This search looks for the strain along [001] under uniaxial stress that gives GeS2 (I-42d) a minimum direct gap of 3.159 eV. The tolerance is 0.004 eV. Each run uses HLE17 in VASP 6.6.1. Before these calculations, the structures had been relaxed with HSE06. Only -3, -1.5, 0, +1.5 and +3 % can be used. Other settings are not available for runs.

The search starts at +3 %. The result is 3.086 eV. The first run used the setting at one end of the range. Its value was too low. Only settings on one side remain. The next run uses +1.5 %. It gives 3.114 eV. The last two runs suggest, on a straight line, a setting of about -0.9 %. The nearest available one is -1.5 %. At -1.5 %, the value is 3.157 eV. The result meets the target of 3.159 eV within the tolerance. The search stops after three runs.